Among 12 films that contain aluminium, we look for a crystal whose electron affinity equals 3.79 eV within 0.05 eV. Each candidate is calculated in turn with r2SCAN in VASP 6.6.1.

We collect the band gap of the candidates, taken from earlier calculations, in the following table.

```
candidate,crystal structure,film,band gap (eV)
Al2In2BP5(010),Cm,7.7 Å,1.5
AlP(10-10),wurtzite,13.4 Å,2.1
Al3Ga2Sb4P(11-20),R3m,8.5 Å,1.0
NaAlGe(100),P4/nmm,12.4 Å,0.2
AlInAs2(11-20),P3m1,12.4 Å,1.5
AlInP2(100),Pmn2_1,4.0 Å,2.4
AlInAsP(100),Pmn2_1,4.1 Å,2.2
Al4SbAs3(010),Cm,10.3 Å,1.0
Al2SbP(11-20),P3m1,10.2 Å,1.3
AlGaSbAs(11-20),R3m,4.2 Å,1.8
Y2ScAlO6(11-20),P-6m2,3.5 Å,4.1
AlIn2SbAs2(11-20),P3m1,6.5 Å,0.6
```

We rely on earlier results for films that contain aluminium, in which a larger band gap mostly accompanies a smaller electron affinity, to select among the candidates.

The first candidate, Al3Ga2Sb4P(11-20), gives 4.04 eV.

The value exceeds the target, and we choose Al2SbP(11-20), whose band gap is larger at 1.3 eV. It gives 3.88 eV.

Being above the target, this points to a crystal with a larger band gap, and Al2In2BP5(010), at 1.5 eV, yields 4.14 eV.

Contrary to the rule of thumb, Al2In2BP5(010) lands further from the target, which shows that band gap is not all that counts. The search goes on. Being above the target, this points to a crystal with a larger band gap, and AlP(10-10), at 2.1 eV, yields 3.82 eV.

This crystal meets the requirement, and no further candidates need checking.